This section finds, by LDA calculations in SIESTA 5.4.2, the biaxial strain in the (11-20) plane at which the band gap of ZnS (P6_3mc) comes within 0.009 eV of 2.059 eV. Structures: relaxed with HSE06 prior to the calculations reported here. Calculations are available only at -2.4, -1.2, 0, +1.2 and +2.4 %.

The search begins at +1.2 % with a result of 1.880 eV.

This is too low. The direction of the dependence is not yet known, so a second run is made at -1.2 %. It gives 2.076 eV.

The target is bracketed by the runs at -1.2 % and +1.2 %. A run at 0 %, in between, yields 2.030 eV.

No available setting reaches 2.059 eV within the tolerance. The two results that enclose it come from the neighbouring settings -1.2 % and 0 %. -1.2 % is the closer one, with 2.076 eV. Linear interpolation places the target at about -0.8 %.

The table below gives every run in chronological order.

| strain (%) | band gap (eV) |
|---|---|
| 1.2 | 1.880 |
| -1.2 | 2.076 |
| 0 | 2.030 |